Finding the biaxial strain in the (0001) plane that gives TiFe2BiO6 (R3) the wanted density of states near the Fermi level

The question was at which biaxial strain in the (0001) plane the density of states near the Fermi level of TiFe2BiO6 (R3) reached 0.745 states/eV per atom, within 0.004 states/eV per atom. I answered it with calculations using PBE in Quantum ESPRESSO. The crystal structures had been relaxed with PBEsol before these calculations. The set of settings open to calculation was 0, +1.5, +3 and +4.5 %, and nothing else.

My first run was at 0 %. It gave 0.758 states/eV per atom. The result from the first run, made at an end setting, was too high. Because no setting existed past that end, the search could only continue in one direction, and +3 % gave 0.704 states/eV per atom. The target lay between the results at 0 % and +3 %, so the next run was at +1.5 %, between the two. It gave 0.747 states/eV per atom. The result was within the tolerance, which ended the search after three runs. If one interpolates between the runs, 0.745 states/eV per atom exactly would fall at about +1.57 %.

Here are all the runs described above, in the order I ran them:

| strain (%) | DOS within 0.2 eV of the Fermi level (states/eV per atom) |
|---|---|
| 0 | 0.758 |
| 3 | 0.704 |
| 1.5 | 0.747 |